### Tuning the band gap of ZrO2 (P2_1/c) by pressure

I now ask what pressure brings the band gap of ZrO2 (P2_1/c) to 5.113 eV, allowing a tolerance of 0.030 eV. To find out, I carried out a series of TASK calculations in GPAW 26.7.0. The crystal structures used here had previously been relaxed with PBEsol. The available data are limited to the settings 0, 3, 6 and 12 GPa.

At 0 GPa, the starting point, the result is 4.873 eV. I began at one end of the range of settings, and the result there was too low. All remaining candidates lie on the opposite side, so the second run uses 6 GPa. It gives 5.118 eV. That is close enough to 5.113 eV, and the search is complete. An interpolation between the runs puts the setting for exactly 5.113 eV at roughly 5.88 GPa.